Candidates: 13 crystals that contain gallium. Wanted: an estimated Vickers hardness of 6.69 GPa, tolerance 0.20 GPa. The estimated Vickers hardness is computed candidate by candidate with PET-MAD-S 1.6 in UPET.

Table of formation energies, one per candidate, from earlier calculations:

```
candidate           formation energy (eV/atom)
Al2GaInSbAs3 (P1)                       −0.419
Ga5AsN4 (Cm)                            −0.441
GaIn3N4 (Pm)                            −0.228
GaIn2SbAs2 (I-4m2)                      −0.304
Al3Ga4P7 (R3m)                          −0.615
Ga2InSb2As (Cm)                         −0.267
GaIn2Sb2As (Cm)                         −0.274
Ga3In2BSb6 (P3m1)                       −0.019
Al3GaSb4 (P-43m)                        −0.251
AlGa3Sb3P (Cm)                          −0.274
AlGa4As2P3 (R3m)                        −0.525
Al2Ga2InAs5 (Cm)                        −0.491
Ga3AlAs4 (P-4m2)                        −0.486
```

For crystals that contain gallium, earlier results link formation energy and estimated Vickers hardness. A higher formation energy mostly means a lower estimated Vickers hardness. The next candidate is chosen on that basis.

The first candidate is Al2Ga2InAs5. Its estimated Vickers hardness comes out as 5.60 GPa.

The result is below the target. AlGa4As2P3 has a lower formation energy (−0.525 eV/atom) and is tried next. It gives 6.79 GPa.

The target was 6.69 GPa. This crystal meets it. No further candidates are needed.